For Si2GeN4 (Pm), which biaxial strain in the (100) plane brings the minimum direct gap to 4.184 eV, give or take 0.010 eV? We find out by running r2SCAN in VASP. For the structures, we relied on a prior relaxation with PBE. In this set of calculations, runs are possible at -1.5, -0.75, 0, +0.75 and +1.5 % and nowhere in between.

Our first calculation is at 0 %, and it gives 4.113 eV. That is too low, and one run cannot tell us which way to go, so we try +0.75 % next. It gives 4.028 eV.

A straight line through the last two runs reaches the target at about -0.63 %. The nearest available setting is -0.75 %, and it gives 4.179 eV. That is within the tolerance, so the search ends here after three runs.